### Which of the crystals that contain gallium has the effective electron mass we need

The question was which of these 9 crystals that contain gallium reaches an effective electron mass of 0.166 mₑ, give or take 0.008 mₑ. I worked through them one by one with LDA in Quantum ESPRESSO. Before these calculations I had relaxed the crystal structures with PBE.

Here is the minimum direct gap for each candidate, taken from earlier calculations:

```
candidate,structure,minimum direct gap (eV)
ScAlGa2O6,Cm,2.7
AlGaInN3,P3m1,1.8
LiGaF4,R-3m,4.5
GaAlN2,Pmn2_1,2.8
ScGaInN3,P3m1,1.5
Ga5As2P3,R3m,0.6
GaN,zinc blende,1.6
GaN,wurtzite,1.7
AlGa2InO6,R3,2.5
```

The choice was guided by earlier results on crystals that contain gallium: those with a larger minimum direct gap mostly also have a larger effective electron mass.

The first candidate was GaN (zinc blende). Its effective electron mass is 0.147 mₑ.

Too low. Next I took AlGaInN3, whose minimum direct gap is larger (1.8 eV), and got 0.261 mₑ.

That was too high. I tried GaN (wurtzite) next, with a minimum direct gap of 1.7 eV, which is smaller, and found 0.161 mₑ.

So this one fits, and I did not need to look further.